Of 9 crystals of space group R3m, one is sought whose mean nearest-neighbour distance is 2.42 Å, within 0.05 Å. Runs use PBE+D3(BJ) in Quantum ESPRESSO, one candidate after another.

Each candidate's mean atomic mass is known beforehand. The values are as follows.

| candidate | mean atomic mass (u) |
|---|---|
| LiAsO3 | 25.97 |
| KS3Cl | 34.15 |
| LiNO3 | 13.79 |
| HgPbTeSe | 153.59 |
| LiPO3 | 17.18 |
| SbAsTe2Se | 106.17 |
| GaSbTe2Se | 105.13 |
| GaAgSeS | 72.16 |
| MgHgTeSe | 107.87 |

Earlier results suggest a rule for crystals of space group R3m. Those with a higher mean atomic mass mostly show a larger mean nearest-neighbour distance, and the next candidate is picked accordingly.

1. First candidate: LiNO3. It gives 1.41 Å.
2. Below the target, so the search moves to a higher mean atomic mass. GaSbTe2Se, with 105.13 u, gives 2.84 Å.
3. On a linear estimate the target needs a mean atomic mass of about 78.30 u. Among the remaining candidates, GaAgSeS is closest at 72.16 u. Its result is 2.45 Å.

Having found the crystal that meets the target, the search stops after three runs.